We search 14 sheets that contain molybdenum for one with an ionisation energy of 4.928 eV (to within 0.040 eV), calculating candidates one by one with PBE+D3(BJ) in VASP 6.6.1.

For each candidate, the mean nearest-neighbour distance is already known from earlier calculations:

```
candidate,form,mean nearest-neighbour distance (Å)
NbMoS4,single layer,2.4213
W2MoS6,single layer,2.4059
MoS2,5 layers,2.3995
MoSeS,single layer,2.4473
WMo2S6,single layer,2.4028
WMoTe2Se2,single layer,2.6150
W2MoSe2S4,single layer,2.4334
V2WMoO10,single layer,1.7283
Mo3Se2S4,single layer,2.4292
MoTe2,"turned 180°, Te over Mo",2.7179
MoSe2,4 layers,2.5287
Mo2TeS3,2 layers,2.4505
WMoSe2S2,3 layers,2.4431
WMo2Se2S4,single layer,2.4286
```

Since earlier results for sheets that contain molybdenum mostly pair a larger mean nearest-neighbour distance with a lower ionisation energy, we choose candidates accordingly. Mo3Se2S4 comes first, and its ionisation energy is 5.626 eV. The value is above the target. The next candidate should have a larger mean nearest-neighbour distance. WMoTe2Se2 has 2.6150 Å, and it gives 4.859 eV. The last two results point, on a straight line, to a mean nearest-neighbour distance of about 2.5983 Å. The nearest remaining crystal is MoSe2, with 2.5287 Å, giving 4.931 eV. This is the crystal we were after, which completes the search.